## Finding the thickness of a film with (11-20) faces that gives CdSiCS (P3m1) a chosen surface energy

At what thickness of a film with (11-20) faces does CdSiCS (P3m1) reach a surface energy of 0.403 J/m², to within 0.020 J/m²? Calculations with PET-OMAD-S in UPET answer this. Any answer must be taken from the settings that can actually be run, which are 5, 6.7, 8.3 and 10 Å.

A first calculation at 8.3 Å yields 0.486 J/m². This is above the target. With only one point, the direction is not yet clear, so we try 5 Å next, which gives 0.792 J/m². Since the last step took the result further from the target, we go the other way to 10 Å. The result is 0.406 J/m². That is close enough to the target of 0.403 J/m², and the search stops after three runs.